### Which biaxial strain in the (001) plane brings Ti2Nb2MoN5 (Cm) to the wanted mean nearest-neighbour distance

I searched for the biaxial strain in the (001) plane at which the mean nearest-neighbour distance of Ti2Nb2MoN5 (Cm) is 2.1168 Å, give or take 0.0002 Å, using PBEsol in VASP. Runs are possible at 0, +1.2, +2.4 and +3.6 % and at no setting in between.

The run at 0 % came first, with 2.1049 Å. With the current value too low, and given that stretching a crystal usually moves its atoms apart, the sensible next step was +2.4 %. It produced 2.1168 Å. Since that falls inside the tolerance, no further runs were needed. In total it took two runs.